Among 11 crystals that contain gallium, we look for one with a band gap of 1.196 eV, within 0.050 eV. Each candidate is calculated in turn with rVV10 in VASP 6.6.1. Earlier calculations give the mean nearest-neighbour distance of each candidate:

```
candidate           mean nearest-neighbour distance (Å)
AlGaS2Br2 (Pmm2)                                   2.47
GaInSeS (P-6m2)                                    2.55
AlGaIn2O6 (P-6m2)                                  1.99
Ti4AlGaC2 (P-6m2)                                  2.31
GaN (zinc blende)                                  1.98
GaB2N3 (R32)                                       1.55
GaAs (zinc blende)                                 2.51
LuGaIn2O6 (P-6m2)                                  2.10
GaGe2SbTe5 (P3m1)                                  2.97
Ga4GeTe7 (P-3m1)                                   2.87
AlGaIn2Te4 (I-42m)                                 2.88
```

For crystals that contain gallium, previous calculations show a trend: as the mean nearest-neighbour distance rises, the band gap mostly falls. A larger mean nearest-neighbour distance therefore suggests a smaller band gap. First comes GaGe2SbTe5, whose band gap is 0.000 eV. The result is below the target. We turn to LuGaIn2O6, whose mean nearest-neighbour distance is smaller at 2.10 Å, and obtain 1.187 eV. This crystal is therefore the one sought, and the search ends after two runs.